This report covers a search among 10 crystals that contain bismuth for a density of 8.6 g/cm³ within 0.2 g/cm³. Each candidate is calculated separately with PBE in GPAW.

Values of mean atomic mass, available for all candidates, are given in the following table.

| candidate | structure | mean atomic mass (u) |
|---|---|---|
| CaMg2BiAs | P3m1 | 74.5 |
| Bi3Sb | Cm | 187.2 |
| CsBiTeSe | Pmm2 | 137.1 |
| SnBi | CsCl type | 163.8 |
| TlBiTe2 | R-3m | 167.1 |
| Sr2SnBiP2 | P4mm | 94.1 |
| InBi | wurtzite | 161.9 |
| KMgBi | P4/nmm | 90.8 |
| Ba3SrBi2 | Immm | 152.9 |
| NaZrTiBiO6 | Cm | 46.7 |

The choice of candidates follows a trend seen earlier for crystals that contain bismuth. Where the mean atomic mass is higher, the density is mostly higher as well. First candidate: InBi. Calculated density: 6.8 g/cm³. Since the result is below target, Bi3Sb is chosen for its higher mean atomic mass of 187.2 u. It gives 8.7 g/cm³. The search ends here with this crystal. Total: two runs.